### Setting the density of Al2Ga2GeO8 (C2/m) by varying the pressure

The question is which pressure gives Al2Ga2GeO8 (C2/m) a density of 5.069 g/cm³, with a tolerance of 0.010 g/cm³. PET-OMAD-S calculations in UPET settle it. The choice is limited to 0, 1.5, 3 and 6 GPa, since calculations are possible at these settings and at no others.

First, 0 GPa: the run gives 4.878 g/cm³. It is known that pressure raises the density. Because the current value is too low, the next run used 1.5 GPa and obtained 4.927 g/cm³. By a straight line through the last two runs, the target lies at about 5.8 GPa. Taking the nearest setting, 6 GPa, the result is 5.073 g/cm³. This is within the tolerance. The search is complete after three runs.